## Volume per atom of TaVSiC (R3m) as a function of pressure

Question: at which pressure does the volume per atom of TaVSiC (R3m) reach 12.64 Å³, within 0.04 Å³? We answer this with PBE calculations in VASP 6.6.1. The list of possible settings is fixed: 0, 5, 10 and 15 GPa. Runs at other settings are not possible.

The first run, at 0 GPa, gives 12.97 Å³. So far the result is too high. From physics, pressure lowers the volume per atom. The next setting is chosen on the side this points to. 5 GPa gives 12.65 Å³. That is within the tolerance of the target. The search ends here.